The pressure at which the change in volume per atom of Mg4HfSiO8 (C2/m) reaches -2.644 % within 0.300 % is sought. It is determined by MACE-MPA-0 calculations with MACE 0.3.16. Calculations can be carried out only at 4, 8, 12 and 16 GPa.

The first run, at 12 GPa, gives -6.820 %. Too low. A second run at 8 GPa is needed to establish the direction and gives -4.818 %. From a straight line through the last two results, the target is expected at about 3.7 GPa. The run at 4 GPa, the nearest possible, gives -2.565 %. The search ends at 4 GPa, where -2.565 % is obtained, meeting the target of -2.644 % after three runs.